# The number of layers required for a set band gap in SnS2 (P6_3mc)

We seek the number of layers at which SnS2 (P6_3mc) has a band gap of 1.45 eV, to within 0.01 eV. The band gap is calculated with LDA (VWN) using FLEUR. These calculations start from structures relaxed with r2SCAN+D3(BJ). Consider only 1, 2, 3 and 4 layers, since runs at any other setting are not possible here.

The first run, at 3 layers, gives 1.28 eV. The value is below the target, and a single point gives no direction. We therefore try 1 layer, which gives 1.45 eV. This meets the target of 1.45 eV within the tolerance. The search ends after two runs.